Which of 11 crystals that contain gallium has a minimum direct gap of 4.3 eV, within 0.1 eV? We calculate the minimum direct gap one candidate at a time with HSE06@PBE in GPAW 26.7.0. We took structures that had already been relaxed with r2SCAN.

The mean atomic mass of each candidate is known beforehand and is shown below.

```
candidate     structure  mean atomic mass (u)
Ga5As2P3             C2                 59.14
AlGa2AsP2          P3m1                 50.55
Al2Ga2InP5           Cm                 46.31
GaIn3P4              Cm                 67.26
Ga2O3              Ia-3                 37.49
Ga5As4P            Imm2                 67.93
AlGa3InSbAs4         Cm                 77.24
AlGaInP3           P3m1                 50.74
Al4GaB3As8           Cm                 50.59
GaIn3P4            P3m1                 67.26
AlGa2InP4            Cm                 50.64
```

In earlier results for crystals that contain gallium, the ones whose mean atomic mass is higher mostly have a minimum direct gap that is smaller, so the mean atomic mass is a useful guide here.

First up is AlGaInP3, with a minimum direct gap of 1.9 eV. Too low a value calls for a lower mean atomic mass. The candidate Ga2O3, with 37.49 u, is calculated next and gives 4.3 eV. That matches the target of 4.3 eV, and the search ends after two runs.